## Searching crystals of space group R-3m for a given density

We search 11 crystals of space group R-3m for a density of 10.13 g/cm³, allowing 0.30 g/cm³. The candidates are calculated one after another with PBE, using VASP 6.6.1. The following table gives the known mean atomic mass for each candidate.

| candidate | mean atomic mass (u) |
|---|---|
| SnAs2 | 90 |
| SmHf2H | 127 |
| Al2Pt | 83 |
| GaP | 50 |
| W2B5 | 60 |
| SnO3 | 42 |
| GaInTe3 | 113 |
| Li3H8 | 3 |
| CsLi3P2 | 36 |
| Nb2H3 | 38 |
| Ca2Sn2N | 66 |

For crystals of space group R-3m, earlier results show that mean atomic mass and density mostly rise together: a higher mean atomic mass usually means a higher density. The choice follows from this.

First, Li3H8 is calculated. The result is 0.63 g/cm³. Since the value is too low, we choose GaInTe3, whose mean atomic mass is higher, at 113 u. Its result is 5.03 g/cm³. The result is below the target. We therefore turn to a crystal with a higher mean atomic mass, namely SmHf2H (127 u), and obtain 10.16 g/cm³. This crystal meets the target of 10.13 g/cm³ within the tolerance, so it is the one we wanted.